## The biaxial strain in the (10-10) plane that gives Si7Sn5 (P3m1) a chosen volume per atom

The task is to find the biaxial strain in the (10-10) plane that brings the volume per atom of Si7Sn5 (P3m1) to 26.33 Å³, within 0.04 Å³. Each run uses GFN1-xTB in tblite. Only the settings -1.6, -0.8, 0, +0.8 and +1.6 % are available for this search.

The first run, at -0.8 %, gives 25.88 Å³. So far the result is too low, and stretching a crystal usually gives it more volume. The next run therefore uses 0 % and yields 26.12 Å³. A straight line through the last two runs reaches the target at about +0.70 %. The nearest available setting is +0.8 %, and it gives 26.32 Å³. The value falls within the tolerance of the target, which ends the search.

The following table gives all runs in the order in which they were made.

| strain (%) | volume per atom (Å³) |
|---|---|
| -0.8 | 25.88 |
| 0 | 26.12 |
| 0.8 | 26.32 |